Goal: find, among 11 crystals of space group R3m, one with an elastic constant C13 of 33 GPa (±2 GPa). Each candidate is calculated in turn with SevenNet-l3i5+D3(BJ) in SevenNet. Here are the candidates with their volume per atom, taken from earlier calculations:

```
candidate	volume per atom (Å³)
Sb2Te2S	28.05
BiSbS3	24.00
Al4In4Sb4As3P	28.55
TiSi4C5	10.74
BiSbTe3	32.46
Ga3In2N5	13.18
Mg2PBr	25.98
LuScNi2Sb2	19.11
BiSbSe3	27.01
ScZnTlO4	13.45
Mg2PCl	23.88
```

Among crystals of space group R3m, those with a larger volume per atom have mostly had a lower elastic constant C13 in earlier results. That guides which candidate to try.

1. I started with BiSbSe3. Its elastic constant C13 comes out as 29 GPa.
2. Too low. A smaller volume per atom should help, so the next candidate is Mg2PBr, with a volume per atom of 25.98 Å³. It gives 23 GPa.
3. That went against the rule of thumb: Mg2PBr is further from the target, so more than the volume per atom matters. As the value fell short of the target, Mg2PCl, whose volume per atom is smaller at 23.88 Å³, was calculated next and gave 34 GPa.

That is the one, so no further candidates need to be checked.